A maximum zone-centre phonon frequency without LO shift of 317.56 cm⁻¹, within 20.00 cm⁻¹, is sought among 12 crystals that contain copper. For this purpose, the candidates are calculated individually with SevenNet 0.13.0 at the SevenNet-0 level. The volume per atom of each candidate, known from earlier calculations, is listed in the following table.

| candidate | volume per atom (Å³) |
|---|---|
| ScCuW2O8 (P2) | 11.9 |
| CuPb2TeO6 (I4/m) | 13.4 |
| AlGaCu2O4 (P-3m1) | 10.8 |
| Zn5CuO6 (P3m1) | 12.3 |
| MnCuS2 (R-3m) | 15.2 |
| ZrCuO3 (R-3) | 11.8 |
| KYCuO3 (Imm2) | 13.9 |
| CoCu3 (Cu3Au type) | 11.8 |
| CaCuSe2 (P4/mmm) | 23.2 |
| CuPbOF (P4/nmm) | 14.4 |
| Co2Ni3Cu3 (P4mm) | 11.2 |
| Mn2Cu2SbAs (P2_1/m) | 15.9 |

For crystals that contain copper, a larger volume per atom has been found in earlier results to go mostly with a lower maximum zone-centre phonon frequency without LO shift, and the selection was guided accordingly.

The first candidate is ScCuW2O8, for which a maximum zone-centre phonon frequency without LO shift of 793.74 cm⁻¹ is obtained. Since the value is too high, the search moves to a larger volume per atom. For Mn2Cu2SbAs, with 15.9 Å³, 219.54 cm⁻¹ is obtained. Assuming a linear relation between the last two points, the target corresponds to a volume per atom of roughly 15.2 Å³. Among the candidates left, MnCuS2 is closest at 15.2 Å³, and it yields 237.38 cm⁻¹. With the result below the target, KYCuO3 is selected next for its smaller volume per atom of 13.9 Å³. This yields 550.03 cm⁻¹. Based on a straight line through the last two values, the target lies at a volume per atom of approximately 14.9 Å³. The closest candidate not yet calculated is CuPbOF, at 14.4 Å³, and its result is 273.89 cm⁻¹. A volume per atom between 13.9 Å³ and 14.4 Å³ is indicated by the search rule together with the results obtained so far. Since no untried candidate has a volume per atom within these bounds, no further calculations were carried out. The closest result, 273.89 cm⁻¹, was obtained for CuPbOF.